**Looking through films that contain nitrogen for the right ionisation energy**

The question was which of 10 films that contain nitrogen has an ionisation energy of 5.64 eV, within 0.08 eV. I calculated the ionisation energy one candidate at a time with revTPSS in VASP. For the geometries, I used structures relaxed with r2SCAN. Earlier calculations already give the band gap of every candidate, listed below.

```
candidate         crystal structure    film  band gap (eV)
CsCSN(100)                     Pnma  15.9 Å          4.544
ScAl2InN4(11-20)               P3m1   8.3 Å          1.540
LiSi2N3(110)                 Cmc2_1   9.2 Å          3.762
KNO3(11-20)                     R3m  11.0 Å          3.328
NaTaN2(11-20)                  R-3m   9.3 Å          1.620
AlN(10-10)                 wurtzite  13.5 Å          2.878
YScInN3(110)                   I4mm   9.4 Å          0.942
Sc3AlInN5(010)                 Imm2   4.5 Å          1.200
NaNO2(110)                     Imm2  14.8 Å          2.689
Si3As3N(0001)                P6_3/m   9.6 Å          1.228
```

For films that contain nitrogen, previous results suggest that the band gap and the ionisation energy mostly rise together. Candidates with a larger band gap should therefore have a higher ionisation energy, and I chose on that basis.

The first candidate was ScAl2InN4(11-20), and its ionisation energy came out as 4.68 eV. That is too low, so the next candidate needed a larger band gap: AlN(10-10), with 2.878 eV. It gave 5.62 eV. Since this is within the tolerance, this crystal is the answer, found after two runs.